For GaB4P2N3 (R3m), what biaxial strain in the (0001) plane gives a volume per atom of 9.8 Å³ within 0.1 Å³? Calculations with PBEsol, done in VASP, will tell us. Keep in mind that the search is limited to the settings 0, +1, +2 and +3 %, because runs can only be carried out at these.

The first run, at 0 %, gives 9.3 Å³.
The result so far is too low. Since stretching a crystal usually gives it more volume, the next setting should lie on the side that corrects this, so we ran +2 %, which gave 9.6 Å³.
Drawing a straight line through the last two results, we expect the target near +3.3 %. We take the closest setting we can, +3 %, and get 9.8 Å³.
That is close enough to the target of 9.8 Å³, and no further runs were needed. In total the search took three runs.